Which of 14 crystals that contain aluminium has a minimum direct gap of 2.5 eV, within 0.1 eV? To find out, we calculate the minimum direct gap with LDA in GPAW 26.7.0, one candidate at a time. Before starting, it helps to look at the mean nearest-neighbour distance of the candidates, which earlier calculations have already provided.

| candidate | mean nearest-neighbour distance (Å) |
|---|---|
| Al3CuAs2Se2 (P-4m2) | 2.402 |
| AlGaO3 (R-3c) | 1.861 |
| ZnAlPS (R3m) | 2.296 |
| AlIn2As3 (P3m1) | 2.517 |
| ScAl2BiO6 (I-42m) | 1.950 |
| AlGa2P3 (I-4m2) | 2.352 |
| ScAlN2 (P-4m2) | 1.950 |
| BaAlSiH (P3m1) | 2.128 |
| YScAl2O6 (P4/mmm) | 1.951 |
| AlB3N4 (P-43m) | 1.625 |
| AlGa3Sb4 (P3m1) | 2.621 |
| Al2TlP3 (I-4m2) | 2.392 |
| SrAl2C2 (P-3m1) | 2.210 |
| Al2GaAsP2 (P3m1) | 2.366 |

To choose among the candidates, we relied on a trend seen in earlier results for crystals that contain aluminium: a larger mean nearest-neighbour distance mostly goes with a smaller minimum direct gap.

The calculation for SrAl2C2, the first candidate, gives 1.3 eV. That lies below the target, so we move to AlGaO3, which has a smaller mean nearest-neighbour distance of 1.861 Å. The calculation gives 2.8 eV. That is too high. The next candidate should have a larger mean nearest-neighbour distance, so we choose ScAl2BiO6, with 1.950 Å, and obtain 2.7 eV. The last two results define a straight line, which meets the target at a mean nearest-neighbour distance of about 2.128 Å. Of the remaining candidates, BaAlSiH with 2.128 Å is nearest to this, and it gives 1.2 eV. A linear estimate from the last two results points to a mean nearest-neighbour distance of roughly 1.974 Å. Among the crystals not yet calculated, YScAl2O6 is nearest at 1.951 Å, and we obtain 2.5 eV. This is the crystal we were looking for, so the search ends here after five runs.